**Adjusting the pressure to set the lattice parameter a of Sc2TiInO6 (R3)**

For Sc2TiInO6 (R3), the aim was to find the pressure at which the lattice parameter a came to 5.3464 Å, to within 0.0030 Å. This was done by calculations with PET-OMat-S, using UPET 0.3.1. No settings other than 0, 2, 4 and 6 GPa could be used for the runs.

A first run was made at 0 GPa. It gave 5.3856 Å. Because pressure usually shortens the lattice parameters, and the value up to this point was too high, 4 GPa was taken as the next setting. It yielded 5.3542 Å. The change had been in the right direction but too small. A run further on, at 6 GPa, gave 5.3389 Å. 4 GPa and 6 GPa were neighbouring settings, and the target of 5.3464 Å lay between their results, yet neither came within the tolerance. The closer was 6 GPa, with 5.3389 Å. A straight line between the two results reached the target at about 5.0 GPa.